For Rb3Au3Sb2 (R-3m), we look for the strain along [0001] under uniaxial stress that brings the volume per atom to 35.151 Å³, within 0.006 Å³. Each setting is calculated with PBE, using VASP. Only the following settings can be run: -2.25, -1.5, -0.75 and 0 %.

We start at 0 % and obtain 35.204 Å³. The value so far is too high. Since stretching a crystal usually gives it more volume, the next setting should lie on the side that corrects this, so the next run uses −0.75 %. It gives 35.154 Å³. Since this lies within the tolerance, the setting is accepted and the search ends.